This section looks for the pressure at which GaInO3 (C2/m) has a density of 6.698 g/cm³. A deviation of 0.030 g/cm³ is allowed. The calculations use PBEsol in the unnamed code. The calculations can only be done at 0, 4, 8 and 16 GPa.

I started at 16 GPa. This gives 7.367 g/cm³. So far the result is too high. Since pressure raises the density, the next setting should be 4 GPa. The run with 4 GPa gives 6.861 g/cm³. I drew a straight line through the last two results. It meets the target at about 0.1 GPa. The nearest setting is 0 GPa, which gives 6.686 g/cm³. The target of 6.698 g/cm³ is met within the tolerance. The search took three runs.